**Matching a wanted band gap within a set of crystals that contain nitrogen**

This search looks among 15 crystals that contain nitrogen for one with a band gap of 2.896 eV, within 0.100 eV. Candidates are calculated one by one with LDA in CP2K. These calculations start from structures relaxed with a different method, r2SCAN.

The candidates and their known mean atomic masses are listed below.

```
candidate          mean atomic mass (u)
Ga3AlN4 (Cm)                       36.5
AlGa3P2N2 (Cm)                     40.8
Zr3CN2 (P6_3/mmc)                  52.3
MnNF (Pmn2_1)                      29.3
V3GeN (Cmcm)                       47.9
SiGe3Sn2N8 (Pm)                    42.5
GaAlN2 (P-4m2)                     31.2
Sc3Al2N5 (I4/mmm)                  25.9
ScAl2Ga2InN6 (Cm)                  36.4
YSc4GaN6 (P2/m)                    35.2
ZrMo5N6 (C2/m)                     54.6
Zr2CN (P3m1)                       52.1
Si3Ge2SnN8 (Pm)                    32.9
ScGa2InN4 (Cmmm)                   44.4
GaB2N3 (Imm2)                      22.2
```

Earlier results for crystals that contain nitrogen show a trend. Those with a higher mean atomic mass mostly have a smaller band gap. We use this to guide the choice. The search begins with Si3Ge2SnN8. Its band gap is 2.747 eV. Since the value is too low, we move to a lower mean atomic mass. The candidate is GaAlN2 (31.2 u), which gives 2.892 eV. This crystal meets the target. The search took two runs.